**Crystals that contain aluminium: looking for a suitable effective hole mass**

Here is the search for an effective hole mass of 0.35 mₑ, within 0.03 mₑ, among 8 crystals that contain aluminium. The effective hole mass was calculated for one candidate at a time, with LDA in Quantum ESPRESSO.

The candidates' minimum direct gaps, from calculations done earlier, are set out in this table:

| candidate | structure | minimum direct gap (eV) |
|---|---|---|
| Al3InSb4 | R3m | 0.83 |
| AlGaInN3 | P2_1 | 1.83 |
| Al3InP4 | R3m | 1.94 |
| Al3AsP2 | I-4m2 | 1.72 |
| LaScAl2O6 | R32 | 3.85 |
| AlGa2As3 | I-4m2 | 0.87 |
| Al3InAs4 | R3m | 0.94 |
| Sc2AlGaO6 | P-6m2 | 3.54 |

I chose candidates with one trend in mind: in earlier results for crystals that contain aluminium, those with a larger minimum direct gap tend to have a larger effective hole mass.

The search began with AlGa2As3, giving 0.13 mₑ. That is too low, so the next candidate had a larger minimum direct gap: Al3AsP2, at 1.72 eV. It gave 0.30 mₑ. A linear estimate based on the last two runs points to a minimum direct gap of about 1.97 eV, so I took Al3InP4, whose minimum direct gap of 1.94 eV is the nearest remaining. It gave 0.33 mₑ. So this is the crystal in question, and the search ended after three runs.